Tuning the band gap of LaAlO3 (I4/mcm) through the strain along [001] under uniaxial stress

The task was to set the strain along [001] under uniaxial stress so that LaAlO3 (I4/mcm) had a band gap of 3.695 eV, within 0.020 eV. Calculations with PBE in Quantum ESPRESSO 7.5 answered it. Runs were possible only at -1, 0, +1 and +2 %.

A first run at +2 % came out at 3.299 eV. The first run sat at the edge of the available settings, and its value came out too low. That left one side to search. 0 % came next and gave 3.562 eV.

From the last two runs, a straight line gave about -1.0 %. We took -1 %, the closest available. It gave 3.693 eV. This was within the tolerance. The search stopped.